Finding the biaxial strain in the (0001) plane that gives Ag (hcp) a chosen mean nearest-neighbour distance

For Ag (hcp), we look for the biaxial strain in the (0001) plane at which the mean nearest-neighbour distance equals 2.880 Å within 0.005 Å. Each run uses PBE+D3(BJ) in VASP 6.6.1. The setting must come from the list -3.6, -2.4, -1.2 and 0 %, as these are the only values at which a run is possible.

We start the search at -2.4 %, which gives 2.810 Å.

The value so far is too low. Since stretching a crystal usually moves its atoms apart, the next run moves to -1.2 %, which gives 2.845 Å.

The last two runs, joined by a straight line, point to roughly 0.0 %. We choose 0 %, the nearest available setting, and find 2.879 Å.

After three runs, the setting 0 % yields 2.879 Å and so meets the target.